### Tuning the heat capacity at 300 K of Ge (diamond) by share of Ge replaced by C

At which share of Ge replaced by C does the heat capacity at 300 K of Ge (diamond) come to 19.43 J/(K·mol of atoms), within 0.80 J/(K·mol of atoms)? We answer this with PET-OMAD-S calculations in UPET. Runs are available at 0, 37.5, 50, 87.5 and 100 % and at no other setting.

A first calculation at 0 % gives 23.24 J/(K·mol of atoms). The opening run at the edge of the range returns a value above the target. That leaves settings on one side only, and 50 % comes next, with a result of 16.64 J/(K·mol of atoms).

A straight line through the last two runs reaches the target at about 29 %. The nearest available setting, 37.5 %, gives 19.20 J/(K·mol of atoms). The value is close enough to the target, so the search concludes after three runs.